Target: uniaxial stress of Cd4HgS5 (P3m1) at 0.48 GPa ± 0.10 GPa. Variable: strain along [0001] under uniaxial stress. Method PBEsol, program VASP 6.6.1. Runs are available only at -1.6, -0.8, +0.8 and +1.6 %.

The first calculation, at +1.6 %, gives 1.08 GPa. Because more stretching needs more tensile stress, a value that is too high calls for a step toward -0.8 %. Run at -0.8 %: -0.51 GPa. A line through the last two results gives about +0.69 %. Nearest setting is +0.8 %, result 0.53 GPa. That meets the tolerance. No further runs needed.

All runs described above, in the order they were made:

| strain (%) | uniaxial stress (GPa) |
|---|---|
| 1.6 | 1.08 |
| -0.8 | -0.51 |
| 0.8 | 0.53 |